Searching crystals that contain tellurium for a chosen Fermi velocity

Out of 8 crystals that contain tellurium, one with a Fermi velocity of 5.4 ×10⁵ m/s is sought, within 0.1 ×10⁵ m/s. Each candidate is calculated in turn with MS2 in GPAW 26.7.0. Relaxation of the structures was done earlier, using PBE+D3(BJ).

The table below gives the mean atomic mass of each candidate, known in advance.

```
candidate,mean atomic mass (u)
HfTeSe (P3m1),128.4
HfTe2 (CdI2 type),144.6
NbTeS (R3m),84.2
IrTe2 (CdI2 type),149.1
TiTe2 (CdI2 type),101.0
ZrTeSe (P3m1),99.3
ZrTe2 (CdI2 type),115.5
VTe2 (CdI2 type),102.0
```

Among crystals that contain tellurium, a higher mean atomic mass mostly goes with a higher Fermi velocity, according to earlier results. The search uses this as a guide.

1. The first candidate is ZrTeSe. Its Fermi velocity comes out as 4.2 ×10⁵ m/s.
2. The result is below the target. A crystal with a higher mean atomic mass is next, ZrTe2 at 115.5 u, and it gives 5.4 ×10⁵ m/s.

This crystal meets the target, which ends the search after two runs.